We sought the pressure at which the entropy at 298 K of Ti (P6/mmm) reaches 28.75 J/(K·mol of atoms) within 0.10 J/(K·mol of atoms), using PET-OMAD-S calculations in UPET. Calculations are available only at the following settings: 0, 3, 6 and 12 GPa.

An initial calculation at 0 GPa yields 30.18 J/(K·mol of atoms).

The first run used the extreme setting and returned a value that was too high. This left settings on a single side of it, of which 6 GPa was tried next. The result was 28.48 J/(K·mol of atoms).

Since the target falls between the values obtained at 0 GPa and 6 GPa, we chose 3 GPa, which lies between them. This yields 29.11 J/(K·mol of atoms).

The search ends without a setting that meets the tolerance. The target of 28.75 J/(K·mol of atoms) falls between the results obtained at 3 GPa and 6 GPa, which are adjacent among the available settings. The nearest value, 28.48 J/(K·mol of atoms), belongs to 6 GPa. A straight line between the two results would reach the target at about 4.7 GPa.